**Strain along [100] under uniaxial stress required for a given volume per atom of Sc5AlN6 (C2/m)**

Target: a volume per atom of 11.09 Å³ for Sc5AlN6 (C2/m), within 0.01 Å³. Variable: strain along [100] under uniaxial stress. Method: PBE in Quantum ESPRESSO 7.5. For this search, runs are limited to -1, -0.5, 0, +0.5 and +1 %.

Starting point: -1 %, with a result of 10.95 Å³.
The current value is too low. Since stretching a crystal usually gives it more volume, the next run moves to 0 %, which gives 11.02 Å³.
By a linear estimate through the last two points, the target lies at about +1.00 %. The next run uses +1 % and yields 11.09 Å³.
This meets the target of 11.09 Å³ within the tolerance, and the search is complete after three runs.